## Selection of crystals that contain cobalt by density of states near the Fermi level

The question was which of 15 crystals that contain cobalt had a density of states near the Fermi level of 0.54 states/eV per atom, within 0.03 states/eV per atom. The density of states near the Fermi level was calculated for one candidate at a time with PBE in VASP. Below, each candidate is listed with its mean nearest-neighbour distance, taken from earlier calculations.

| candidate | structure | mean nearest-neighbour distance (Å) |
|---|---|---|
| Fe2Co2Pd3 | I4mm | 2.56 |
| MnCoB2 | Amm2 | 1.97 |
| CoAgW2 | Pmmm | 2.62 |
| Sc3CoBC3 | Cm | 1.88 |
| Co2Cu2Ag | R-3m | 2.52 |
| TaCoSb | half-Heusler | 2.58 |
| Ta2Co3Mo3 | Amm2 | 2.58 |
| Co3NiTe4 | P2/m | 2.61 |
| TiCo3Ir3Mo | Pm | 2.59 |
| Al6CoAg | P-6m2 | 2.50 |
| TaCoRu2 | P4/mmm | 2.70 |
| TaCo2Ir | P4/mmm | 2.64 |
| FeCoB2 | I-4m2 | 1.96 |
| ZrCoH3 | Cmcm | 1.75 |
| Cd2Co3Ni3C2 | P4mm | 2.07 |

Earlier results for crystals that contain cobalt showed that those with a larger mean nearest-neighbour distance mostly had a higher density of states near the Fermi level, and this guided the choice of candidates.

The search began with TiCo3Ir3Mo, which gave 0.73 states/eV per atom. A candidate with a smaller mean nearest-neighbour distance was needed because the result was too high. Al6CoAg, with 2.50 Å, gave 0.50 states/eV per atom. Taking a linear estimate through the two latest results, the target corresponded to a mean nearest-neighbour distance of about 2.52 Å. Co2Cu2Ag came nearest with 2.52 Å and gave 0.57 states/eV per atom. The crystal therefore met the requirement, and the search stopped here.